## Searching over the pressure for a target volume per atom in CoBC (P-6m2)

This section shows how the pressure needed for a volume per atom of 7.542 Å³ in CoBC (P-6m2) can be found by calculation. We accept a deviation of 0.010 Å³ and use PBE in VASP 6.6.1. It should be kept in mind that runs are possible at 0, 1.5, 3 and 6 GPa and at no other settings.

Our starting point is 0 GPa, which gives 7.751 Å³.

Our result is too high, and we use what is known to decide the next step. As pressure lowers the volume per atom, the appropriate setting is 1.5 GPa. With it we obtain 7.691 Å³.

A linear estimate from the last two runs places the target near 5.2 GPa. The closest setting we can use is 6 GPa, and there the result is 7.536 Å³.

With this result the target is met within the tolerance. In total the search required three runs.